Question: at which biaxial strain in the (10-10) plane does the density of ZnS (P6_3mc) reach 4.156 g/cm³, within 0.005 g/cm³? Calculations with PET-MAD-S 1.6 in UPET answer it. Calculations can be done at -1, -0.5, 0, +0.5 and +1 % and at no other settings.

The first run, at +0.5 %, gives 4.104 g/cm³. Stretching a crystal usually lowers its density. With the current value too low, the next setting is 0 %, which yields 4.130 g/cm³. A straight line through the two latest runs hits the target at about −0.50 %. At −0.5 %, the nearest available setting, the result is 4.154 g/cm³. That is close enough to the target of 4.156 g/cm³, and the search stops after three runs.